The question addressed here is at which pressure the density of H9C14NO (P2_1/c) comes to 1.70 g/cm³ within 0.02 g/cm³. Calculations with rVV10 in VASP provide the answer. Runs can be carried out at 0, 1.5, 3, 4.5 and 6 GPa, and at no other setting.

Starting at 0 GPa, the calculation returns 1.51 g/cm³.

It is known that pressure raises the density. As the result so far is too low, the search moves to 3 GPa, where the value is 1.70 g/cm³. The result therefore matches the target of 1.70 g/cm³ within the tolerance, and no further runs are needed.